Runs with PBEsol in VASP are used to find the biaxial strain in the (001) plane at which Zn3SbP (Pmm2) reaches a volume per atom of 21.039 Å³. A deviation of up to 0.050 Å³ is accepted. Calculations are available only at -2.4, -1.2, 0, +1.2 and +2.4 %.

At 0 %, the first run gives 20.569 Å³. A result that is too low calls for a change of setting. The change is chosen because stretching a crystal usually gives it more volume. +1.2 % is taken next. It yields 20.819 Å³. A linear estimate from the last two runs puts the target near +2.3 %. The closest setting that can be used is +2.4 %. The run there gives 21.044 Å³. This value is close enough to the target. The search is complete.

The table below lists all runs described above, in the order in which they were made.

| strain (%) | volume per atom (Å³) |
|---|---|
| 0 | 20.569 |
| 1.2 | 20.819 |
| 2.4 | 21.044 |